**A crystal with the wanted transverse speed of sound among crystals of four elements**

We looked for a crystal with a transverse speed of sound of 2.18 km/s, give or take 0.10 km/s, among 16 crystals of four elements. Candidates were calculated one by one with PET-MAD-S 1.6 in UPET.

Earlier calculations give the mean nearest-neighbour distance of each candidate, listed below.

\begin{tabular}{lrr}
\hline
candidate & structure & mean nearest-neighbour distance (Å) \\
\hline
MgSnTeC & R3m & 2.3244 \\
TaNb2CN2 & P-6m2 & 2.2261 \\
RbNaMg2F6 & P4/mmm & 2.1320 \\
CuAgAu2Sn2 & Immm & 2.7460 \\
SnPb2TeSe2 & I4/mmm & 3.0805 \\
Ti2Nb2C3N & I4/mmm & 2.1837 \\
Y6ZnGaC2 & Fm-3m & 2.6318 \\
CdHg2SnS4 & Pmmm & 2.7557 \\
Re3MoTe4S4 & R3m & 2.4920 \\
LuAgSeS & I4\_1md & 2.7119 \\
Bi2SeSI2 & Pmc2\_1 & 2.8439 \\
HfTiSiGe & Pm & 2.5676 \\
Zn5Hg3SeS7 & P3m1 & 2.3837 \\
TiZnCu2Se4 & I-42m & 2.4174 \\
Mg2SnPb2S5 & R3m & 2.7736 \\
Sr2LuVO6 & P4/mmm & 2.1132 \\
\hline
\end{tabular}

In earlier results for crystals of four elements, the ones with a larger mean nearest-neighbour distance have mostly had a lower transverse speed of sound. We use this to pick the next candidate.

First up is TiZnCu2Se4. Its transverse speed of sound comes out at 1.86 km/s. That is too low, so next comes a crystal with a smaller mean nearest-neighbour distance: Zn5Hg3SeS7, at 2.3837 Å. It gives 2.01 km/s. Too low. We move to a smaller mean nearest-neighbour distance and try MgSnTeC (2.3244 Å), which gives 2.12 km/s. With 2.12 km/s, MgSnTeC reaches the target. It took three runs.